We look for the biaxial strain in the (0001) plane at which Lu2O3 (P-3m1) has a density of 10.300 g/cm³ (to within 0.010 g/cm³), using PET-OMat-S in UPET. Runs can be performed at -1.5, -0.75, 0, +0.75 and +1.5 %, but not at any intermediate setting.

Starting at 0 %, we obtain 10.437 g/cm³.

The result so far is too high. Since stretching a crystal usually lowers its density, we move to +0.75 %, which gives 10.370 g/cm³.

A straight line through the last two runs reaches the target at about +1.53 %. The nearest available setting, +1.5 %, gives 10.301 g/cm³.

This lies within the tolerance, which completes the search.